Which thickness of a film with (101) faces gives TiO2 (I4_1/amd) the electron affinity we want?

Calculations with HSE06, run in the unnamed plane-wave code, are used here to find the thickness of a film with (101) faces that brings the electron affinity of TiO2 (I4_1/amd) to 4.494 eV within 0.020 eV. The calculations can only be run at a fixed set of settings: 3.5, 7, 10.5 and 14 Å.

The search opens at 7 Å, with a result of 4.229 eV. This lies below the target. A second run at 3.5 Å is needed to find the direction, and it gives 4.058 eV. Moving that way only made things worse. On the other side, at 10.5 Å, the value is 4.390 eV. Closer, but not close enough. Pushing on to 14 Å gives 4.492 eV. Close enough: the search is complete.